W2MoSi6 (C222): adjusting strain along [100] under uniaxial stress to reach a wanted density

To see at which strain along [100] under uniaxial stress W2MoSi6 (C222) attains a density of 8.534 g/cm³, within 0.006 g/cm³, we run a sequence of calculations with PBE in VASP 6.6.1. The calculations are limited to a fixed set of settings, namely 0, +0.8, +1.6 and +2.4 %, and no values in between are available.

The first run, at 0 %, gives 8.580 g/cm³. The value so far is too high. Since stretching a crystal usually lowers its density, the next setting should lie on the side this indicates, and so we take +0.8 %, which gives 8.537 g/cm³. That lies within the tolerance of the target, so the search ends here.